The task is to find, among 13 crystals that contain tantalum, one whose maximum atomic spin moment is 0.953 μB within 0.080 μB. The maximum atomic spin moment comes from PBE calculations in FLEUR, run for one candidate at a time. For each candidate, the density of states near the Fermi level from earlier calculations is as follows.

| candidate | DOS within 0.2 eV of the Fermi level (states/eV per atom) |
|---|---|
| TaCrC2 (P4/mmm) | 0.517 |
| TaCoMo (P3m1) | 1.062 |
| TaCo6Mo (P4/mmm) | 0.910 |
| TiTaCoRu (P4mm) | 0.681 |
| TiTaCo (P3m1) | 1.432 |
| TaCo6W (P-6m2) | 0.828 |
| TaCrCo (P3m1) | 0.885 |
| Ta2CoMo (Heusler) | 0.690 |
| TaMnN2 (P-6m2) | 0.539 |
| TaCo6W (P4/mmm) | 0.898 |
| TaCrC2 (R-3m) | 0.473 |
| ScTaFe3Pt3 (P-4m2) | 0.597 |
| TaNbCo4 (F-43m) | 1.536 |

In earlier results for crystals that contain tantalum, the density of states near the Fermi level and the maximum atomic spin moment mostly move in opposite directions. A higher density of states near the Fermi level therefore points to a smaller maximum atomic spin moment, and that guides the choice. The search begins with TaCo6Mo, which gives 0.276 μB. Since the value falls short, a candidate with a lower density of states near the Fermi level comes next. That is ScTaFe3Pt3 (0.597 states/eV per atom), which gives 2.270 μB. Linearly, the last two results point to a density of states near the Fermi level near 0.804 states/eV per atom. The next candidate is TaCo6W (P-6m2), whose density of states near the Fermi level of 0.828 states/eV per atom is nearest, and it gives 0.420 μB. The straight line through the two most recent results crosses the target at a density of states near the Fermi level of about 0.761 states/eV per atom. Ta2CoMo, at 0.690 states/eV per atom, is the closest candidate left and gives 0.985 μB. That matches the target within the tolerance, so the search stops with this crystal.